Maximum gap near the Fermi level of AlAgS2 (P3m1) as a function of share of S replaced by Se

At what share of S replaced by Se is the maximum gap near the Fermi level of AlAgS2 (P3m1) equal to 2.544 eV, within 0.030 eV? HSE06 calculations in the unnamed code give the answer. The search is limited to 0, 5.56, 12.5 and 25 %, as runs at other settings are not possible.

The first run, at 5.56 %, gives 2.736 eV. The value is above the target. With one run the direction is unknown, so a second run follows at 0 %. It gives 2.842 eV.

A straight line through the two latest runs points to about 15.6 %. The run at 12.5 %, closest to it, gives 2.563 eV. This meets the target of 2.544 eV within the tolerance, and the search ends after three runs.

Below are the runs in sequence, as described above.

\begin{tabular}{lr}
\hline
share replaced (\%) & max. gap near the Fermi level (eV) \\
\hline
5.56 & 2.736 \\
0 & 2.842 \\
12.5 & 2.563 \\
\hline
\end{tabular}